## Crystals that contain scandium: a search by effective hole mass

The candidates are 13 crystals that contain scandium. The goal is an effective hole mass of 0.31 mₑ, within 0.07 mₑ. We calculate the effective hole mass of one candidate after another, with PBE in CP2K. Earlier calculations give the band gap of each candidate. The table lists them.

<table>
<tr><th>candidate</th><th>structure</th><th>band gap (eV)</th></tr>
<tr><td>Sc3BiSe2O4</td><td>Amm2</td><td>0.8</td></tr>
<tr><td>YSc3InN5</td><td>Cm</td><td>0.8</td></tr>
<tr><td>YSc2AlN4</td><td>Cccm</td><td>0.4</td></tr>
<tr><td>ScAgSe2</td><td>R3m</td><td>0.9</td></tr>
<tr><td>LuYSc2O6</td><td>P4/mmm</td><td>2.5</td></tr>
<tr><td>Sc3Al2N5</td><td>C2/m</td><td>0.6</td></tr>
<tr><td>ScAlP2</td><td>R3m</td><td>1.6</td></tr>
<tr><td>Li2ScInI6</td><td>Fm-3m</td><td>1.7</td></tr>
<tr><td>Ba3Sc2S6</td><td>I4/mmm</td><td>1.2</td></tr>
<tr><td>Cs2LiScCl6</td><td>R-3m</td><td>3.8</td></tr>
<tr><td>ScTaO4</td><td>I4_1md</td><td>3.1</td></tr>
<tr><td>La2ScFeO6</td><td>R-3</td><td>0.7</td></tr>
<tr><td>La2ScAlO6</td><td>P-6m2</td><td>3.2</td></tr>
</table>

The rule for crystals that contain scandium is simple. A larger band gap mostly comes with a larger effective hole mass. So band gap guides the search.

1. The calculation for Cs2LiScCl6 comes first. It gives an effective hole mass of 1.97 mₑ.
2. Too high. Next is Ba3Sc2S6, whose band gap is smaller (1.2 eV). The result is 0.62 mₑ.
3. Draw a straight line through the last two results. It meets the target at a band gap of about 0.6 eV. So we try Sc3Al2N5, whose band gap is 0.6 eV. It gives 0.42 mₑ.
4. That is too high. So a crystal with a smaller band gap is next: YSc2AlN4, with 0.4 eV. It gives 0.35 mₑ.

This is the crystal we were looking for.